**Progress on matching a set minimum direct gap among crystals that contain sulfur**

We have been working through 12 crystals that contain sulfur to find one with a minimum direct gap of 2.9 eV, within 0.1 eV, by calculating the minimum direct gap of each candidate in turn with LDA in Quantum ESPRESSO. All calculations start from structures that had previously been relaxed with PBE.

We started from the known mean atomic mass of all candidates, given in the table below.

```
candidate	mean atomic mass (u)
CdPbS2 (P3m1)	96
ZnBeCdS3 (P3m1)	47
K8SeS3 (Pm-3m)	41
ZnS (P3m1)	49
Cd5Te2S3 (I-4m2)	91
HfSnS4 (I-4)	71
LaCuSO (P4/nmm)	63
ZnSn2S3 (P3m1)	66
Li8SeS3 (Pm-3m)	19
HfSO (P2_13)	76
InSbTeS2 (Imm2)	86
Na8SeS3 (Pm-3m)	30
```

Earlier results for crystals that contain sulfur show that those with a higher mean atomic mass mostly have a smaller minimum direct gap, and this was used to guide the choice of candidates. The search opened with LaCuSO, which gave 1.6 eV. The result was too low. We therefore chose a candidate with a lower mean atomic mass, Na8SeS3 with 30 u, and obtained 2.1 eV. Since the value lay below the target, the next candidate was Li8SeS3, which has a lower mean atomic mass of 19 u, and its calculation returned 2.9 eV. That matches the target of 2.9 eV, and the search was complete.